Among 13 crystals of space group C2/m, one with a formation energy of -0.7530 eV/atom (tolerance 0.0600 eV/atom) is sought. Each candidate is calculated separately, PBE+D3(BJ) in the unnamed plane-wave code. From earlier calculations, the mean nearest-neighbour distance of each candidate is known:

| candidate | mean nearest-neighbour distance (Å) |
|---|---|
| Sb2As2Te3S3 | 2.65 |
| TaWSe4 | 2.55 |
| Cr2MoS6 | 2.27 |
| HfPt3Te8 | 2.73 |
| Ga3SeS2 | 2.37 |
| ZnCdCl4 | 2.51 |
| HfSn3Se2S6 | 2.59 |
| ZrHf2S6 | 2.54 |
| Bi2Sb2Te3S3 | 2.83 |
| Pt3Te4Se2 | 2.62 |
| ZrHfSi2O8 | 1.79 |
| BiSbTe2Se | 2.99 |
| PtSnTe4 | 2.77 |

For crystals of space group C2/m, earlier results link mean nearest-neighbour distance and formation energy: where the mean nearest-neighbour distance is larger, the formation energy is mostly higher as well. This sets the order of the search.

The first candidate is HfPt3Te8. Its formation energy comes out as -0.3851 eV/atom.

Too high, so a crystal with a smaller mean nearest-neighbour distance is next: HfSn3Se2S6 (mean nearest-neighbour distance 2.59 Å). It gives -0.7207 eV/atom.

That is within the tolerance around the target of -0.7530 eV/atom, so this crystal is the answer. The search took two runs.